For BiSbTeSe2 (single layer), the biaxial strain in its plane is varied until the film height comes to 7.089 Å within 0.020 Å. Runs use MACE with MACE-MPA-0. Runs are possible only at 0, +1, +2 and +3 %.

Run 1 at 0 %: 7.213 Å. Result of the first run, at the edge of the range: too high. The search therefore moves to the only side left and runs +2 %, obtaining 7.034 Å. Drawing a straight line through the last two runs puts the target at about +1.4 %. The run at +1 %, nearest to it, gives 7.125 Å. The results for +1 % and +2 % bracket 7.089 Å, and no setting lies between them. Both miss the tolerance. +1 % is the closer, at 7.125 Å. A straight line through the two results crosses the target at about +1.4 %.